### Screening crystals of space group P-3m1 by maximum zone-centre phonon frequency without LO shift

The task is to find, among 12 crystals of space group P-3m1, one with a maximum zone-centre phonon frequency without LO shift of 526.82 cm⁻¹ ± 20.00 cm⁻¹. Candidates are calculated one by one with SevenNet-l3i5 in SevenNet.

The mean atomic mass of each candidate is already known:

| candidate | mean atomic mass (u) |
|---|---|
| Hf2TiC2N | 74 |
| TaWC2 | 97 |
| Pt2Si3 | 95 |
| CdCu2SiO4 | 41 |
| Ga3InCu4O8 | 44 |
| Sc2AlN3 | 26 |
| Al2Pd9Ge | 90 |
| MgPb2SeS2 | 97 |
| Sc2GaN3 | 34 |
| Sc2BN3 | 24 |
| Hf3Ta3Al6C10 | 62 |
| CrMoN2 | 44 |

In crystals of space group P-3m1, mean atomic mass and maximum zone-centre phonon frequency without LO shift mostly move in opposite directions, according to earlier results. So a higher mean atomic mass points to a lower maximum zone-centre phonon frequency without LO shift. This guides the choice. The search starts with Sc2AlN3. The result is 783.63 cm⁻¹. That is too high. The next candidate has a higher mean atomic mass. It is Hf3Ta3Al6C10, at 62 u, and it gives 830.11 cm⁻¹. Against the rule of thumb, Hf3Ta3Al6C10 moved the result further from the target. The mean atomic mass alone does not settle it. The search continues. Since the result is above the target, a crystal with a higher mean atomic mass is chosen next. This is TaWC2, whose mean atomic mass is 97 u, and it gives 516.20 cm⁻¹. Its value meets the target of 526.82 cm⁻¹. This is the crystal that was looked for.